**Finding the share of In replaced by Al that gives InN (wurtzite) the wanted density**

This part concerns InN (wurtzite). Using PBEsol calculations in VASP, I search for the share of In replaced by Al at which its density is 6.97 g/cm³, give or take 0.20 g/cm³. Runs are possible only at 0, 25, 50, 75 and 100 %, so the answer has to come from these settings.

My first calculation was at 25 %. The result is 6.28 g/cm³. That is too low, but from one run I cannot yet say which way the setting should change. A second run at 50 % gives 5.51 g/cm³. Fitting a line to the last two runs puts the target at about 3 %, so I went to 0 % as the nearest setting. It gives 6.90 g/cm³. This result lies within the tolerance, and I ended the search at this point.